### Selecting from crystals of space group I-4m2 by minimum optical phonon frequency

Among 10 crystals of space group I-4m2, one with a minimum optical phonon frequency of 41 cm⁻¹ (tolerance 5 cm⁻¹) is sought. The minimum optical phonon frequency is calculated candidate by candidate using PBEsol in VASP 6.6.1.

The bulk modulus of each candidate, known from earlier calculations, is listed below.

| candidate | bulk modulus (GPa) |
|---|---|
| InB2PN2 | 188.7 |
| In5SbP4 | 60.0 |
| NaLu2CuO4 | 131.9 |
| ZrSiO4 | 201.7 |
| Ga2InAs2P | 68.2 |
| Be4CdTe5 | 55.8 |
| GaIn2N3 | 149.1 |
| Zn2CdS3 | 71.9 |
| Lu2ScInN4 | 187.6 |
| NbMnO4 | 158.2 |

Candidates are picked using a trend seen in earlier results for crystals of space group I-4m2, where a higher bulk modulus mostly goes with a higher minimum optical phonon frequency. The search starts with InB2PN2, which gives 158 cm⁻¹. This is too high, so a crystal with a lower bulk modulus is tried next: Be4CdTe5, whose bulk modulus is 55.8 GPa. It gives 39 cm⁻¹. Be4CdTe5 meets the target with 39 cm⁻¹, after two runs.